At which biaxial strain in the (10-10) plane does the mean nearest-neighbour distance of CaMg2Sb2 (P-3m1) come to 2.9042 Å within 0.0008 Å? This was determined from a series of PBEsol calculations performed with VASP. Runs are available at -1.2, 0, +1.2 and +2.4 % and at no other settings.

The initial setting of 0 % results in 2.9201 Å.

The value obtained so far is too high. Since stretching a crystal usually moves its atoms apart, the next run was made at −1.2 %, which gives 2.9043 Å. This lies within the tolerance, and the search ends here.